AlInO3 (R3): density as controlled by biaxial strain in the (0001) plane

Target: a density of 5.65 g/cm³ ± 0.01 g/cm³ for AlInO3 (R3). The setting varied is biaxial strain in the (0001) plane, and each run is a PBEsol calculation in Quantum ESPRESSO. The available settings are limited to -1.5, -1, -0.5 and 0 %.

Starting at −1 %, the value obtained is 5.70 g/cm³.

It is known that stretching a crystal usually lowers its density. As the value at this point was too high, −0.5 % was chosen next and returned 5.66 g/cm³. The value is accepted, being within the tolerance, and the search ends.